The task is to find the strain along [0001] under uniaxial stress at which the effective hole mass of GaAlN2 (P3m1) reaches 0.610 mₑ, within 0.004 mₑ. We answer this with PBEsol calculations in VASP. The available settings are -1, 0, +1 and +2 %. Nothing in between can be computed.

At 0 %, our first calculation gives 0.621 mₑ. That is too high. One run does not tell us which way to go, so we make a second run at +1 %, which gives 0.601 mₑ. Between 0 % and +1 % there is no further setting to try, and neither of them lands within the tolerance of the target. Of the two, +1 % comes closest with 0.601 mₑ. If we draw a straight line between the results, 0.610 mₑ is reached at about +0.6 %.